Finding the biaxial strain in the (0001) plane at which Hf2P (P-62m) reaches a target volume per atom

To locate the biaxial strain in the (0001) plane at which Hf2P (P-62m) attains a volume per atom of 17.38 Å³ within 0.05 Å³, we performed PBEsol calculations in VASP at several settings. Within the present set of calculations, the setting can take only the values -3, -1.5, 0, +1.5 and +3 %, and values in between are not accessible.

The search opens with a run at +1.5 %, which gives 17.63 Å³. As the current result is too high and stretching a crystal usually gives it more volume, the search continues on the side this indicates, with −1.5 %. That run gives 17.07 Å³.

The linear estimate from the last two runs places the target at roughly +0.2 %, so the next run is made at 0 %, the nearest setting available. It gives 17.36 Å³. The search thus ends at 0 %, where the value of 17.36 Å³ agrees with the target within the tolerance. It took three runs.

For reference, all runs are summarized below in the order in which they were made.

| strain (%) | volume per atom (Å³) |
|---|---|
| 1.5 | 17.63 |
| −1.5 | 17.07 |
| 0 | 17.36 |